CHGNet 0.3.0+D3(BJ) calculations with the chgnet package locate the biaxial strain in the (001) plane giving RbKMn2F6 (Fm-3m) a density of 3.72 g/cm³ (tolerance 0.01 g/cm³). Calculations are available only at 0, +0.75, +1.5 and +2.25 %.

The run at +1.5 % returns 3.68 g/cm³.

The result so far is too low. Given that stretching a crystal usually lowers its density, +0.75 % is run next and yields 3.72 g/cm³.

This is within tolerance of the target, and no further runs are needed.